Locating a chosen formation energy among crystals of three elements

Among 12 crystals of three elements, we seek one with a formation energy of -1.22 eV/atom within 0.10 eV/atom. The calculations use SevenNet-l3i5+D3(BJ) as implemented in SevenNet, one candidate at a time. Earlier calculations give the mean nearest-neighbour distance of each candidate, as listed below.

| candidate | structure | mean nearest-neighbour distance (Å) |
|---|---|---|
| Al2Cd2Se5 | P-3m1 | 2.502 |
| Ga2SiO5 | Pnnm | 1.740 |
| Zn3Cd2Te5 | R3m | 2.688 |
| ZrSiO4 | P2 | 1.726 |
| Mg3HgF8 | Pmmm | 2.024 |
| Mg2Al2Se5 | P-3m1 | 2.461 |
| HfTi3Se8 | P1 | 2.536 |
| NaBiO3 | R-3c | 2.161 |
| RbNaO | P4/nmm | 2.351 |
| GaCuBr4 | C2/m | 2.573 |
| Sc4InN5 | I4/mmm | 2.231 |
| Zn3In2Te6 | P3m1 | 2.695 |

The choice of candidates follows a trend in earlier results for crystals of three elements. There, a larger mean nearest-neighbour distance mostly comes with a higher formation energy.

We start with Zn3Cd2Te5, which gives -0.37 eV/atom. This exceeds the target. The next candidate has a smaller mean nearest-neighbour distance. We choose RbNaO, with 2.351 Å, which yields -0.92 eV/atom. A straight line through the last two results puts the target at a mean nearest-neighbour distance of about 2.167 Å. Among the remaining candidates, NaBiO3 comes nearest, at 2.161 Å. It gives -1.19 eV/atom. It matches -1.22 eV/atom within the tolerance. The search ends after three runs.